The aim here is to find the biaxial strain in the (0001) plane at which the mean nearest-neighbour distance of TiNbAlC (P-3m1) reaches 2.3354 Å, within 0.0010 Å. Calculations with PET-MAD-S 1.6 in UPET 0.3.1 provide the answer. Runs are available at -1.5, -0.75, 0, +0.75 and +1.5 % and at no other settings.

At 0 %, the opening run comes out at 2.3254 Å.

It is known that stretching a crystal usually moves its atoms apart. Since the value found so far is too low, the search shifts accordingly to +0.75 %, where the result is 2.3300 Å.

A linear estimate from the last two runs points to roughly +1.63 %, so the next run uses the nearest available setting, +1.5 %, and yields 2.3356 Å.

That is within the tolerance, so the search ends there, after three runs.